**The strain along [0001] under uniaxial stress at which GePb2C (R3m) reaches a target density**

At which strain along [0001] under uniaxial stress does GePb2C (R3m) have a density of 8.189 g/cm³, within 0.006 g/cm³? We answer this question with r2SCAN calculations in VASP. Our runs are limited to the settings -1.5, -0.75, 0, +0.75 and +1.5 %.

The search starts at 0 %, where the result is 8.221 g/cm³. The current value is too high, and stretching a crystal usually lowers its density. The next setting is therefore +1.5 %. It returns 8.162 g/cm³.

The last two runs suggest, by a straight line, that the target lies at about +0.81 %. We therefore run at +0.75 %, the closest available choice, and get 8.191 g/cm³. This lies within the tolerance of the target, so the search ends after three runs.

To keep track of the steps, the table below sets out every run in the order in which it happens.

| strain (%) | density (g/cm³) |
|---|---|
| 0 | 8.221 |
| 1.5 | 8.162 |
| 0.75 | 8.191 |